### Screening crystals of space group P-4m2 for a chosen band gap

In this exercise, the band gap of 12 crystals of space group P-4m2 is calculated candidate by candidate with r2SCAN in VASP, until one is found at 3.82 eV within 0.08 eV.

We have at our disposal the mean atomic mass of each candidate, listed in the table below.

| candidate | mean atomic mass (u) |
|---|---|
| HfTiTe4 | 122.8 |
| GaCuS2 | 49.3 |
| Al2GaInP4 | 45.3 |
| Cs2K3LiTeO2 | 61.1 |
| Ga3CuAs2Te2 | 84.7 |
| Ga4Sb3P | 84.4 |
| GaAl3N4 | 25.8 |
| ScCuS2 | 43.2 |
| Ba3Zr3In2C2 | 93.9 |
| Hf3TiMo8 | 112.6 |
| Ca3LaGe8 | 70.0 |
| LiIn3P2Te2 | 83.6 |

Since earlier results for crystals of space group P-4m2 show that a higher mean atomic mass mostly accompanies a smaller band gap, we let the mean atomic mass guide the choice.

The first candidate is LiIn3P2Te2. Its band gap comes out as 1.13 eV. As the result is too low, we proceed to GaAl3N4, whose mean atomic mass of 25.8 u is lower. The calculation gives 3.82 eV. The value is within the tolerance of the target, and this crystal is the one sought.